### Pressure as a handle on the lattice parameter a of RbPbI2Br (Pmmm)

For RbPbI2Br (Pmmm), we want the pressure that gives a lattice parameter a of 3.741 Å within 0.030 Å. Calculations with LDA in GPAW settle this. Only the settings 0, 2, 4 and 8 GPa are available for runs.

Starting at 0 GPa, we get 4.362 Å.

Because pressure usually shortens the lattice parameters, a value that is too high calls for 4 GPa next. This run gives 3.968 Å.

From the last two runs, a linear estimate places the target at about 6.3 GPa. At 8 GPa, the nearest available setting, we obtain 3.755 Å.

The result lies within the tolerance, and the search is done after three runs.